# Searching sulfur-doped crystals for a wanted substitution energy

The question was which of 10 sulfur-doped crystals had a substitution energy of -0.31 eV, within 0.05 eV. We calculated the substitution energy one candidate at a time, with PBEsol in the unnamed code. Earlier work had computed the change in volume per atom for all candidates. The values follow.

```
candidate	crystal structure	defect	change in volume (%)
Ti2AlC	P6_3/mmc	S-doped, cell of 32 atoms	2.0
Ta2NbC3	Immm	S-doped, cell of 30 atoms	2.9
MgScGaSnN4	Pm	S-doped, cell of 32 atoms	4.3
In2Ni3Se2	R-3m	S-doped, cell of 28 atoms	-0.7
GaIn3BiAs3	Amm2	S-doped, cell of 32 atoms	0.5
Nb4WCN4	P3m1	S-doped, cell of 40 atoms	1.8
TiTaCN	R3m	S-doped, cell of 28 atoms	3.3
BaCd2P2	P-3m1	S-doped, cell of 30 atoms	0.5
WP2	Cmc2_1	S-doped, cell of 36 atoms	0.0
GaCuSe2	I-42d	S-doped, cell of 32 atoms	-1.0
```

Among sulfur-doped crystals, a larger change in volume per atom had mostly gone with a higher substitution energy in earlier results. We used this to choose. A first calculation on S-doped WP2 gave a substitution energy of 0.29 eV. This was too high. We picked S-doped GaCuSe2, with a smaller change in volume per atom of -1.0 %. The result was -0.29 eV. This was the one. It met the target of -0.31 eV, and the search ended after two runs.